**The Young's modulus of crystals of space group Pm: a screening for a specified value**

This search aims to identify, among 11 crystals of space group Pm, one whose Young's modulus equals 97.4 GPa within 4.0 GPa. The Young's modulus of each candidate is computed individually with SevenNet-0 in SevenNet. The following table gives, for each candidate, the mean nearest-neighbour distance taken from earlier calculations.

```
candidate      mean nearest-neighbour distance (Å)
CoPdPt2Si4                                    2.38
Al2Ga2SbP3                                    2.40
Hf2TiVSi4                                     2.51
Ti2TaPd3Si2Ge                                 2.54
ZnBe3SO3                                      1.72
MgCuO2                                        1.96
Ti2Al5CoCuIr                                  2.53
Si3Ge2SnN8                                    1.79
ScBiSb2Te4Se2                                 2.86
Co2NiPdSi3Ge                                  2.33
Ga3In3Sb3AsP2                                 2.54
```

Among crystals of space group Pm, earlier results indicate that a larger mean nearest-neighbour distance mostly goes with a lower Young's modulus. The search uses this as a guide. The first calculation concerns Si3Ge2SnN8. Its Young's modulus comes out at 183.1 GPa. Because the result lies above the target, the choice falls on a crystal with a larger mean nearest-neighbour distance, namely CoPdPt2Si4 (2.38 Å). The calculated value is 100.2 GPa. This satisfies the tolerance, so the crystal is the one sought. The search required two runs in total.